The task is to find which of 10 crystals of space group P3m1 that contain lead has a Debye temperature of 426 K, within 9 K. The Debye temperature is calculated for one candidate at a time with PBEsol in the unnamed code.

For all candidates the mean atomic mass is available in advance:

| candidate | mean atomic mass (u) |
|---|---|
| BaSrPbF6 | 60.7 |
| Si11Pb | 43.0 |
| Pb6Te2Se3S | 147.3 |
| Ge11Pb | 83.8 |
| GePb2C | 124.8 |
| SiPbC2 | 64.8 |
| GePbC2 | 76.0 |
| Sn2PbSe2S | 105.8 |
| Ge3Pb2C | 107.4 |
| Pb3TeSeS | 143.4 |

Earlier results for crystals of space group P3m1 that contain lead show that those with a higher mean atomic mass mostly have a lower Debye temperature. This guides the choice of candidates.

For GePb2C, the first candidate, the calculated Debye temperature is 168 K. Too low. Moving to a lower mean atomic mass, the next run is Si11Pb (mean atomic mass 43.0 u), with a result of 422 K. The crystal therefore matches the target, and no further candidates are needed.